# Picking a crystal from crystals that contain tin by its minimum direct gap

One of 12 crystals that contain tin is wanted with a minimum direct gap of 2.375 eV, within 0.100 eV. Candidates are calculated one at a time with LAK, using VASP 6.6.1. These calculations started from structures already relaxed with PBE. What is known beforehand is the mean atomic mass of each crystal, listed in the table below.

\begin{tabular}{lrr}
\hline
candidate & structure & mean atomic mass (u) \\
\hline
SnSiO4 & P2\_1 & 35.1 \\
SnPbO3 & cubic perovskite & 74.8 \\
Zn2GeSnO6 & R3 & 41.8 \\
HfAl2SnO6 & P4/mmm & 44.7 \\
CsSnBr2Cl & P4/mmm & 89.4 \\
HfSn3O8 & Pmmm & 55.2 \\
Sr2TiSnO6 & I4/m & 43.8 \\
Zn2HgSn3P6 & P-4m2 & 72.8 \\
Ca3Ti2SnO9 & Amm2 & 31.9 \\
Sn3PbO8 & Cmmm & 57.6 \\
SnSiO4 & C222\_1 & 35.1 \\
GaInSnO5 & P2/m & 47.9 \\
\hline
\end{tabular}

Among crystals that contain tin, the mean atomic mass and the minimum direct gap tend to move in opposite directions in earlier results, so a higher mean atomic mass points to a smaller minimum direct gap. This helps decide where to look.

The search starts with Ca3Ti2SnO9, which gives 3.573 eV. Since the value is above the target, the search moves to a crystal with a higher mean atomic mass, namely HfSn3O8 (55.2 u), which gives 2.342 eV. That falls inside the tolerance, so this is the crystal the search set out to find.